### Screening point defects in crystals that contain sulfur for a target change in volume per atom

One candidate at a time, MACE-MPA-0+D3(BJ) calculations in MACE give the change in volume per atom of 10 point defects in crystals that contain sulfur, until one reaches 1.5 % within 0.1 %. The table below collects the distance to the site's neighbours of all candidates, as obtained in earlier calculations.

| candidate | crystal structure | defect | mean distance to neighbours (Å) |
|---|---|---|---|
| SnS2 | I4_1/amd | Cl-doped, cell of 24 atoms | 2.777 |
| Sn2SeS3 | P3m1 | Cl-doped, cell of 36 atoms | 2.770 |
| Ga4SeS3 | P3m1 | I-doped, cell of 32 atoms | 2.721 |
| Zn2GaCuS4 | I-42m | 6.25% Br | 2.645 |
| Ga4Se3S | P3m1 | 6.25% Pb | 2.683 |
| Hf2SeS3 | P3m1 | Lu-doped, cell of 24 atoms | 2.626 |
| HfSnS4 | P3m1 | 25% P | 2.594 |
| WMo3Se2S6 | P3m1 | Br-doped, cell of 36 atoms | 2.620 |
| W4SeS7 | P3m1 | As-doped, cell of 48 atoms | 2.562 |
| Cd4Hg2SeS5 | P3m1 | Al-doped, cell of 36 atoms | 2.371 |

The choice of candidate follows a trend from earlier results for point defects in crystals that contain sulfur: where the distance to the site's neighbours is larger, the change in volume per atom is mostly larger as well. Calculation of Cl-doped Sn2SeS3 comes first and gives 1.1 %. The result lies below the target. Next is Cl-doped SnS2, whose distance to the site's neighbours of 2.777 Å is larger, and the calculation gives 1.5 %. This crystal meets the target of 1.5 %, found after two runs.